### Tuning the density of Co3SnC (Pm-3m) by changing the biaxial strain in the (001) plane

Our goal was a density of 8.919 g/cm³, within 0.030 g/cm³, for Co3SnC (Pm-3m). The question was which biaxial strain in the (001) plane gave this, and we found out by calculation with PBE in VASP 6.6.1. We could only run calculations at -2.4, -1.2, 0, +1.2 and +2.4 %, so we limited the search to these settings.

As a starting point we chose 0 %. The result was 9.000 g/cm³. At this point the value was too high. We knew that stretching a crystal usually lowers its density, so we chose +1.2 % as the next setting, on the side that this pointed to. It gave 8.864 g/cm³. No available setting gave a value within the tolerance. The target of 8.919 g/cm³ was between the results for 0 % and +1.2 %, and since these two were neighbours, there was nothing left to test between them. We recorded +1.2 % as the closest, with 8.864 g/cm³, and noted that a straight line between the two results crossed the target at about +0.7 %.